## Effect of biaxial strain in its plane on the film height of Nb2TeSe3 (single layer)

The search determines the biaxial strain in its plane at which the film height of Nb2TeSe3 (single layer) reaches 3.573 Å to within 0.005 Å, using CHGNet 0.3.0 calculations in the chgnet package. The computed data cover only the settings 0, +1, +2 and +3 %.

Initially, at +2 %, the value is 3.512 Å. The result falls short of the target, and a single run fixes no direction, so a trial at 0 % is made, giving 3.576 Å.

The target of 3.573 Å is thus met within the tolerance. The exact target of 3.573 Å corresponds, by interpolation, to about +0.09 %.